Which of these 11 crystals that contain sulfur has an elastic constant C33 of 102.33 GPa, give or take 1.00 GPa? We work through them one by one with Stillinger-Weber runs in LAMMPS.

Earlier calculations give the mean nearest-neighbour distance for all candidates, collected in this table.

```json
[
  {"candidate": "Hg7Se3S4 (R3m)", "mean nearest-neighbour distance (Å)": 2.56},
  {"candidate": "CdHg3TeS3 (P3m1)", "mean nearest-neighbour distance (Å)": 2.56},
  {"candidate": "Cd3TeS2 (I-4m2)", "mean nearest-neighbour distance (Å)": 2.59},
  {"candidate": "Hg7Se2S5 (I-4m2)", "mean nearest-neighbour distance (Å)": 2.55},
  {"candidate": "Cd4TeSe2S (P-42m)", "mean nearest-neighbour distance (Å)": 2.61},
  {"candidate": "Cd8TeSe4S3 (R3m)", "mean nearest-neighbour distance (Å)": 2.58},
  {"candidate": "Zn5Hg2SeS6 (R3m)", "mean nearest-neighbour distance (Å)": 2.38},
  {"candidate": "Zn6Te4SeS (P-4m2)", "mean nearest-neighbour distance (Å)": 2.54},
  {"candidate": "Cd7Se2S5 (R3m)", "mean nearest-neighbour distance (Å)": 2.54},
  {"candidate": "ZnCd2HgS4 (P-4m2)", "mean nearest-neighbour distance (Å)": 2.46},
  {"candidate": "ZnCd4TeS4 (I-4m2)", "mean nearest-neighbour distance (Å)": 2.51}
]
```

Earlier work on crystals that contain sulfur suggests a rule of thumb: where the mean nearest-neighbour distance is larger, the elastic constant C33 is mostly lower. We follow it here.

We started with Zn5Hg2SeS6. Its elastic constant C33 comes out at 125.90 GPa. Since the value exceeds the target, the next candidate is ZnCd4TeS4, whose mean nearest-neighbour distance is larger at 2.51 Å. Its result is 92.69 GPa. Drawing a straight line through the two latest points suggests a mean nearest-neighbour distance near 2.47 Å. So next is ZnCd2HgS4 (2.46 Å): 102.58 GPa. This one fits 102.33 GPa within the tolerance, so the search ends here after three runs.